## Minimum direct gap among crystals with the cubic perovskite structure

Among 10 crystals with the cubic perovskite structure, the one sought has a minimum direct gap of 1.642 eV, allowing 0.200 eV. Its minimum direct gap is obtained candidate by candidate with LDA in FLEUR. All structures were first relaxed with r2SCAN.

Each candidate's mean atomic mass, known beforehand, is given in the following table.

| candidate | mean atomic mass (u) |
|---|---|
| KSnI3 | 107.7 |
| KCdF3 | 41.7 |
| HfSnO3 | 69.0 |
| BaTiO3 | 46.6 |
| CsGeBr3 | 89.1 |
| CsCaBr3 | 82.5 |
| KGeI3 | 98.5 |
| CsSnBr3 | 98.3 |
| KPbCl3 | 70.5 |
| ScAlO3 | 24.0 |

Earlier results for crystals with the cubic perovskite structure show that those with a higher mean atomic mass mostly have a smaller minimum direct gap. This guides the choice among the candidates.

A first calculation, for CsGeBr3, yields 0.534 eV.

The value is below the target. A candidate with a lower mean atomic mass, HfSnO3 at 69.0 u, gives 1.719 eV.

With this result, the crystal sought has been found, and the search stops after two runs.